Using PBE+D3(BJ) in VASP 6.6.1, the maximum zone-centre phonon frequency without LO shift is calculated for one candidate after another, in order to find which of 12 crystals of space group C2/m that contain bromine reaches 338.0 cm⁻¹ within 6.0 cm⁻¹. The volume per atom of each candidate is known from earlier calculations and is listed below.

| candidate | volume per atom (Å³) |
|---|---|
| GaAuBr4 | 28.688 |
| GaAgBr4 | 26.808 |
| ScAuBr4 | 29.296 |
| AgAsBr4 | 28.032 |
| SbBr3 | 33.902 |
| CdHgBr4 | 29.533 |
| MgZnBr4 | 25.791 |
| ZnCdBr4 | 27.097 |
| BiBr3 | 35.594 |
| LiBiBr4 | 29.660 |
| LiAsBr4 | 26.216 |
| NbSe2Br2 | 25.052 |

The choice is guided by earlier results for crystals of space group C2/m that contain bromine: where the volume per atom is larger, the maximum zone-centre phonon frequency without LO shift mostly takes a smaller value. The search begins with LiAsBr4. Its maximum zone-centre phonon frequency without LO shift is calculated to be 288.2 cm⁻¹. To raise the result, the search moves to a smaller volume per atom: NbSe2Br2, with 25.052 Å³, gives 338.4 cm⁻¹. The search is thus complete: this crystal meets the requirement within the tolerance.